## Searching crystals that contain silicon for a given transverse speed of sound

Let's find a crystal among 12 crystals that contain silicon whose transverse speed of sound is 3.7 km/s, within 0.1 km/s. We run UPET with PET-OMAD-S on one candidate at a time.

From earlier calculations, we already know the volume per atom of each candidate:

```
candidate          volume per atom (Å³)
BaMg2Si2 (I4/mmm)                23.247
Si3Ge3SnC (Cm)                   19.308
WSi3C4 (P3m1)                    10.926
Si3GeO8 (Pmmm)                    8.247
SiSnPbC (Pm)                     22.231
ZrTi2NbSi8 (Pm)                  14.688
Ba3Si2 (P4_32_12)                31.956
LuPd2Si2 (I4/mmm)                16.305
V2SiGe (Pmmm)                    13.282
SiGe2Pb (Cm)                     25.897
RuSiO4 (I4_1md)                   9.108
HfWSiC (Pmmm)                    14.059
```

To choose the next candidate, we lean on earlier results for crystals that contain silicon, which show that those with a larger volume per atom mostly have a lower transverse speed of sound.

1. First up is LuPd2Si2, with a transverse speed of sound of 2.2 km/s.
2. This is below the target. The next crystal is Si3GeO8, whose volume per atom of 8.247 Å³ is smaller. It gives 6.2 km/s.
3. A straight line through the two latest results crosses the target at a volume per atom of about 13.283 Å³. So we pick V2SiGe, with 13.282 Å³, and get 3.4 km/s.
4. With the value below the target, WSi3C4 is tried next for its smaller volume per atom of 10.926 Å³. The result is 4.3 km/s.

After four runs, the picture is this. Based on our results and the rule behind the search, the wanted crystal should have a volume per atom between 10.926 Å³ and 13.282 Å³. When we check the untried candidates, not one of them has a volume per atom in that interval. So we close the search without finding it. For reference, the closest value we saw was V2SiGe's, 3.4 km/s.